**Setting the volume per atom of Al5In3Sb8 (Cm) through the biaxial strain in the (010) plane**

The aim here is to find the biaxial strain in the (010) plane at which Al5In3Sb8 (Cm) has a volume per atom of 31.47 Å³, within 0.07 Å³, using PBEsol calculations in the unnamed code. No intermediate settings are available, as runs are limited to 0, +1, +2 and +3 %.

We start at 0 %, which gives 31.05 Å³.

At this point the result is too low. It is known that stretching a crystal usually gives it more volume, so the search moves to +1 %, obtaining 31.47 Å³.

With this value inside the tolerance, the workflow finishes.